Calculations with PET-OMat-S in UPET 0.3.1 are used to answer one question: at which share of Cd replaced by Hg does Cd3TeSeS (Imm2) reach a density of 5.193 g/cm³, within 0.100 g/cm³? Only a fixed set of settings can be run: 0, 33.3, 66.7, 83.3 and 100 %.

We start at 66.7 %. The result is 6.690 g/cm³. That is too high. One run does not show which way to go, so a second run follows at 100 %. It gives 7.396 g/cm³. The last change went the wrong way. The next setting, 0 %, lies on the other side and yields 5.208 g/cm³. The result lies within the tolerance, so no further runs are needed.